Crystals of space group Amm2 that contain oxygen with a given mean nearest-neighbour distance

The search seeks, among 13 crystals of space group Amm2 that contain oxygen, one with a mean nearest-neighbour distance of 2.130 Å to within 0.010 Å, calculating each candidate in turn with r2SCAN in VASP 6.6.1.

For each candidate the mean atomic mass is known beforehand:

| candidate | mean atomic mass (u) |
|---|---|
| KZr2AlO6 | 34.5 |
| BaHf2PbO6 | 79.8 |
| KScZr2O6 | 36.2 |
| KYHf2O6 | 58.1 |
| ZrTiGe2O6 | 38.0 |
| BaTi2PbO6 | 53.6 |
| MgZnSn4O10 | 45.3 |
| Ba2TaBiO6 | 76.1 |
| SrTi2SnO6 | 39.8 |
| BaZr2PbO6 | 62.3 |
| HfGeO4 | 52.5 |
| Ba3PbO4 | 85.4 |
| SrZr2PbO6 | 57.3 |

Earlier results for crystals of space group Amm2 that contain oxygen show that those with a higher mean atomic mass mostly have a larger mean nearest-neighbour distance, which guides the choice of candidates.

1. Calculation begins with BaHf2PbO6, whose mean nearest-neighbour distance is 2.168 Å.
2. Too high, so the search turns to a lower mean atomic mass, choosing Ba2TaBiO6 (76.1 u), which gives 2.147 Å.
3. To lower the result, BaZr2PbO6, with a lower mean atomic mass of 62.3 u, is calculated next: 2.171 Å.
4. BaZr2PbO6 moves the result away from the target, so more than mean atomic mass matters. To lower the result, KYHf2O6, with a lower mean atomic mass of 58.1 u, is calculated next: 2.131 Å.

This crystal meets the criterion, and the search concludes after four runs.